Finding the share of S replaced by Se that gives Cd4TeS3 (Pmm2) the wanted maximum zone-centre vibration frequency

At which share of S replaced by Se does the maximum zone-centre vibration frequency of Cd4TeS3 (Pmm2) reach 172.08 cm⁻¹, within 5.00 cm⁻¹? I ran PET-OMat-S calculations in UPET to find out. The settings we could run are 0, 33.3, 66.7 and 100 %. Nothing in between was computed.

Starting at 66.7 % gives 245.36 cm⁻¹. Above target. To see which way to go, the next run is at 33.3 %, with 255.29 cm⁻¹. Wrong direction. Going to the other side, at 100 %, gives 173.52 cm⁻¹. So 100 % it is, with 173.52 cm⁻¹, close enough to 172.08 cm⁻¹. That took three runs.